At which strain along [111] under uniaxial stress does the volume per atom of Mg2PdPt (Heusler) reach 16.014 Å³, within 0.006 Å³? Answered by SevenNet-l3i5 calculations in SevenNet. The settings are limited to -1, -0.5, 0, +0.5 and +1 %.

The first setting, -0.5 %, gives 16.025 Å³.
The value is too high. Since stretching a crystal usually gives it more volume, the next setting is -1 %, which gives 15.997 Å³.
The search ends with no setting in tolerance. The results for the neighbouring settings -1 % and -0.5 % bracket the target of 16.014 Å³. -0.5 % comes closest, at 16.025 Å³. Interpolating linearly between them gives about -0.70 %.